Finding the pressure that gives TiCoSb (half-Heusler) a target mean nearest-neighbour distance

Our aim is a mean nearest-neighbour distance of 2.462 Å for TiCoSb (half-Heusler), within 0.002 Å. The setting to vary is the pressure, and each run is an LDA calculation in ABINIT. Runs can be done at 0, 2, 4 and 8 GPa, but not at any setting in between or beyond.

A first calculation at 2 GPa yields 2.488 Å. The current result is too high. Given that pressure usually brings the atoms closer together, the setting 4 GPa is the sensible next step, and it yields 2.478 Å.

A straight line through the last two runs reaches the target at about 7.2 GPa. The nearest available setting is 8 GPa, which gives 2.462 Å. This result is close enough, so no further runs are needed.